SnSe (GeS type): the isotropic strain required for a prescribed volume per atom

The aim was to find the isotropic strain that brings the volume per atom of SnSe (GeS type) to 23.32 Å³, within a tolerance of 0.10 Å³, on the basis of r2SCAN+rVV10 calculations carried out in the unnamed code. Runs can be carried out only at -5.52, -5.03, -0.92, -0.74 and 0 %, with no intermediate settings.

We began at 0 %, which yields 27.20 Å³. It is known that a stretched lattice has more volume per atom. As the value reached so far is too high, the search moves to the side this points to, where -0.92 % gives 26.46 Å³.

A straight line through the last two runs reaches the target at about -4.82 %. The nearest available setting is -5.03 %, which gives 23.30 Å³. The value is within the tolerance, which ends the search.